Finding the biaxial strain in the (0001) plane that gives Ga6AsP5 (P3m1) a chosen band gap

Which biaxial strain in the (0001) plane gives Ga6AsP5 (P3m1) a band gap of 0.81 eV? A deviation of up to 0.02 eV is accepted. The band gap is calculated with revPBE in SIESTA. Runs are possible only at -1, 0, +1 and +2 %.

A first calculation at 0 % gives 0.94 eV. That is too high. One run does not show which way to go, so we try +1 %. This gives 0.81 eV. The target is 0.81 eV, and this result lies within the tolerance. We stop here.